**A search among films with (10-10) faces that contain palladium for a target surface energy**

Calculations with PBEsol in Quantum ESPRESSO 7.5 are used to find, among 9 films with (10-10) faces that contain palladium, a crystal with a surface energy of 1.597 J/m², within 0.060 J/m². The candidates are treated one at a time. Values of the mean nearest-neighbour distance, obtained in earlier calculations, are available for all candidates and are given below.

| candidate | crystal structure | film | mean nearest-neighbour distance (Å) |
|---|---|---|---|
| CoPd(10-10) | R-3m | 6.1 Å | 2.45 |
| Pd2Si(10-10) | P-62m | 11.2 Å | 2.41 |
| TiPdGe(10-10) | P-62m | 7.6 Å | 2.53 |
| Pd(10-10) | hcp | 14.1 Å | 2.70 |
| CrPdSb2(10-10) | P-3m1 | 14.1 Å | 2.70 |
| MnPdTe2(10-10) | P-3m1 | 7.1 Å | 2.72 |
| NiPd(10-10) | R-3m | 4.6 Å | 2.43 |
| PdTe(10-10) | NiAs type | 7.2 Å | 2.72 |
| PdSe(10-10) | NiAs type | 6.6 Å | 2.56 |

The choice of candidates draws on earlier results for films with (10-10) faces that contain palladium, which indicate that a larger mean nearest-neighbour distance mostly goes together with a lower surface energy.

For PdSe(10-10), the first crystal considered, the surface energy comes out as 0.547 J/m². To raise the result, a candidate with a smaller mean nearest-neighbour distance is selected, namely NiPd(10-10) (2.43 Å). It yields 2.050 J/m². A linear estimate from the last two results puts the target near a mean nearest-neighbour distance of 2.47 Å. The closest remaining candidate is CoPd(10-10) (2.45 Å), which yields 2.003 J/m². Since the result exceeds the target, the next candidate is chosen with a larger mean nearest-neighbour distance. This is TiPdGe(10-10), with a mean nearest-neighbour distance of 2.53 Å, and its calculation yields 1.837 J/m². The search ends here without success. On the basis of the results so far and the rule that directed the search, the wanted crystal would have a mean nearest-neighbour distance between 2.53 Å and 2.56 Å. Among the candidates not yet tried, none lies in this interval. The closest value reached was TiPdGe(10-10)'s, 1.837 J/m².